**The lattice parameter c of ScTaGe4 (F222) and the share of Ge replaced by Pb needed to reach a given value**

Our aim is to find the share of Ge replaced by Pb at which ScTaGe4 (F222) has a lattice parameter c of 9.31 Å, within 0.05 Å. To this end we carry out a series of PET-OMAD-S calculations in UPET. We should keep in mind that runs are possible only at 0, 25, 50, 75 and 100 %.

At 100 %, the first calculation gives a value of 9.92 Å.

The first run was made at one end of the range of settings, and its value came out too high. Only settings on one side of it are left to try, so we turn next to 75 %, which gives 9.66 Å.

The straight line through the two most recent runs crosses the target at about 41 %. Taking the closest available setting, 50 %, we find 9.45 Å.

A straight line through the last two runs reaches the target at about 33 %. The nearest available setting is 25 %, which gives 9.29 Å.

Since this is within the tolerance of the target, the search ends at this point.

The table below collects all of the runs just described, listed in the order in which they were carried out.

| share replaced (%) | c (Å) |
|---|---|
| 100 | 9.92 |
| 75 | 9.66 |
| 50 | 9.45 |
| 25 | 9.29 |